One at a time, 9 crystals that contain zirconium are calculated with SevenNet-l3i5 in SevenNet 0.13.0 until one has a transverse speed of sound of 1.68 km/s, within 0.07 km/s.

The volume per atom of every candidate is already known from earlier calculations. The values are these.

```
candidate            volume per atom (Å³)
Zr3Hf2O10 (C2/m)                   11.190
Zr2NbCN2 (Imm2)                    12.116
Zr3Al3PdIr2 (P-62m)                17.637
ZrAl3 (Cu3Au type)                 17.320
Zr2HfVN4 (Pmm2)                    11.354
BaZr2SnO6 (Pmm2)                   15.354
Zr2Hf3NO4 (R3m)                    12.277
Zr2HfCN2 (I4/mmm)                  12.441
BaZr2PbO6 (P4/mmm)                 15.180
```

Earlier results suggest a rule for crystals that contain zirconium. Those with a larger volume per atom mostly show a lower transverse speed of sound, and the next candidate is picked accordingly. Starting with Zr2NbCN2, the result is 4.12 km/s. Since the value is too high, ZrAl3 is chosen for its larger volume per atom of 17.320 Å³. Its result is 2.56 km/s. Above the target, so the search moves to a larger volume per atom. Zr3Al3PdIr2, with 17.637 Å³, gives 1.71 km/s. This is the crystal in question, and the search ends.